Using PBEsol in VASP, we determine the biaxial strain in the (0001) plane at which La2O3 (P-3m1) attains a c-axis lattice thermal conductivity at 300 K of 4.5 W/(m K), to within 0.1 W/(m K). We compute this quantity only at -2.4, -1.2, 0 and +1.2 %.

Starting at 0 %, we obtain a value of 4.0 W/(m K).

A second run at +1.2 % gives 3.5 W/(m K). It is needed because the first value is too low and one run does not show which way to move.

The straight line through the two most recent points crosses the target at roughly -1.2 %. Running at -1.2 %, as close as the settings allow, gives 4.4 W/(m K).

This run satisfies the tolerance and completes the search.